This entry records a search for the strain along [0001] under uniaxial stress at which Tb (hcp) attains a mean nearest-neighbour distance of 3.4441 Å to within 0.0010 Å, using PBEsol in VASP 6.6.1. Calculations for this entry are available only at 0, +0.5, +1 and +1.5 %.

At 0 %, the starting point, the calculation yields 3.4337 Å.

The value so far is too low, and since stretching a crystal usually moves its atoms apart, the next setting to try is +0.5 %, which gives 3.4441 Å.

This result lies within the tolerance, and the search ends.